# Matching a set volume per atom across crystals that contain cadmium

Among 12 crystals that contain cadmium, one with a volume per atom of 20.88 Å³ is sought. The tolerance is 0.80 Å³. Calculations run one by one with Quantum ESPRESSO and PBE.

The mean atomic mass of each candidate is already known. The table lists it.

| candidate | structure | mean atomic mass (u) |
|---|---|---|
| MgZn3CdSe5 | R3m | 72.8 |
| CdCO3 | R-3c | 34.5 |
| La2CdSn | Amm2 | 127.2 |
| MgZn3CdO5 | Cm | 41.3 |
| MgCdS2 | R3m | 50.2 |
| Cd2SeS | P3m1 | 84.0 |
| CsLiCdF4 | P4/mmm | 46.9 |
| K4CdP2 | R-3m | 47.2 |
| CdZnS2 | Pmn2_1 | 60.5 |
| Cd3HgS4 | P3m1 | 83.3 |
| Cd3TeSeS | Imm2 | 96.0 |
| ZnCd3N | Pm-3m | 83.3 |

Among crystals that contain cadmium, a higher mean atomic mass mostly goes with a larger volume per atom. This rule comes from earlier results. It is used to pick the next candidate.

1. For CdZnS2, the first candidate, the volume per atom is 22.94 Å³.
2. The value is too high. The search moves to a lower mean atomic mass. For MgCdS2, with 50.2 u, the result is 24.60 Å³.
3. The result for MgCdS2 moved away from the target. This runs against the rule of thumb. So the mean atomic mass is not all that counts. The search goes on. To bring the value down toward the target, a lower mean atomic mass was tried: CdCO3, at 34.5 u, which gave 12.06 Å³.
4. The linear estimate from the last two results is a mean atomic mass of roughly 45.5 u. CsLiCdF4, with 46.9 u, is the closest of those left, and its result is 20.98 Å³.

This result meets the target of 20.88 Å³. The search ends with this crystal.